### Searching for a wanted band gap across crystals that contain selenium

The task is to pick, from 13 crystals that contain selenium, a crystal whose band gap is 1.40 eV, give or take 0.06 eV. Each candidate is calculated in turn with LDA, using GPAW 26.7.0. The atomic positions and cell shapes come from an earlier relaxation with r2SCAN.

Before we start, it helps to look at the known mean atomic mass of each candidate, listed below.

```
candidate             mean atomic mass (u)
SiSe2 (P3_121)                       62.01
Ti4TeSe2S5 (Cm)                      53.11
MgCd2Se3 (P3m1)                      81.01
CdHgTeSe (Pmm2)                     129.89
TiSn3Te2Se2S4 (C2/m)                 78.78
MgZnSeS (P3m1)                       50.18
Zn3CdSe4 (Pmm2)                      78.05
Pb2TeSe (Cm)                        155.24
TlCuSe2 (I-42d)                     106.47
Li2ZrSeO6 (R3)                       28.01
MgZn7Se2S6 (P3m1)                    52.02
Cd3TeSeS (Imm2)                      95.98
As2SeO2 (I4/mmm)                     52.16
```

Let us use what is already known about crystals that contain selenium. For these crystals, earlier results show that a higher mean atomic mass mostly comes with a smaller band gap, and this helps us decide which candidate to try.

Our first choice is As2SeO2, and the calculation gives 0.00 eV.

Too low. So the next pick has a lower mean atomic mass. Li2ZrSeO6, with 28.01 u, gives 2.20 eV.

A straight line through the last two results puts the target at a mean atomic mass of about 36.79 u. Of the candidates left, MgZnSeS comes nearest, with 50.18 u, and it gives 1.60 eV.

The result is above the target. Moving to a higher mean atomic mass leads to MgZn7Se2S6, whose mean atomic mass is 52.02 u. The calculation gives 1.38 eV.

Because this result is within the tolerance, this crystal is the one we were looking for.